We determine, through calculations with GFN1-xTB in tblite 0.8.0, the biaxial strain in the (001) plane at which the mean nearest-neighbour distance of Ga3AlAs4 (Pm) equals 2.4556 Å within 0.0030 Å. Only the settings -2, -1, 0, +1 and +2 % were available for the calculations, and any answer must be drawn from them.

Starting at 0 %, the calculation returns 2.4616 Å. The value so far was too high. Because stretching a crystal usually moves its atoms apart, the next run used −1 %, which gave 2.4474 Å. Neither −1 % nor 0 % meets the target within the tolerance, even though these neighbouring settings give results on either side of 2.4556 Å. The smaller deviation belongs to 0 %, which gives 2.4616 Å, while a straight line between the two results reaches the target near −0.4 %.